The aim is to find, among 12 crystals of space group R3, a crystal with an elastic constant C12 of 77.3 GPa, allowing 5.0 GPa. Calculations with MACE-MPA-0 in MACE 0.3.16 are done for one candidate after another. Earlier calculations give the volume per atom of each candidate, as listed in the following table.

| candidate | volume per atom (Å³) |
|---|---|
| LuGa3O6 | 10.8 |
| Ti3AlO6 | 10.2 |
| LiNbAgBiO6 | 12.8 |
| LaAl2GaO6 | 10.7 |
| TaWMoN3 | 10.3 |
| MgSeO | 15.3 |
| Sc2AlInS6 | 20.6 |
| AlGaIn2S6 | 20.4 |
| Ir4Si3Ge | 13.6 |
| FeNi2AsO6 | 10.0 |
| TiCd2SnO6 | 12.9 |
| Co3RuSi3Ge | 11.8 |

Among crystals of space group R3, a larger volume per atom has mostly gone together with a lower elastic constant C12 in earlier results, and the search makes use of this. For FeNi2AsO6, the first candidate, the calculated elastic constant C12 is 162.7 GPa. As the value is too high, the next candidate should have a larger volume per atom. For Ir4Si3Ge, with 13.6 Å³, the calculation gives 206.1 GPa. The value for Ir4Si3Ge went away from the target rather than toward it. Clearly the volume per atom is not the whole story, and the search continues. Since the value is too high, we move to a crystal with a larger volume per atom, namely AlGaIn2S6 at 20.4 Å³. Its result is 72.4 GPa. The search thus ends with this crystal, which matches the target of 77.3 GPa within the tolerance. In total it took three runs.